At what share of Nb replaced by Ta does the lattice parameter a of NbAlTe4 (single layer) equal 3.5749 Å to within 0.0020 Å? This is determined by PBEsol calculations in VASP. The set of permitted settings is restricted to 0, 25, 50, 75 and 100 %.

Run 1: at 25 %, result 3.5674 Å.

The value falls short of the target, and the direction of the dependence is not yet known. A second run at 50 % gives 3.5751 Å.

The deviation from 3.5749 Å is within the tolerance. The search is complete after two runs.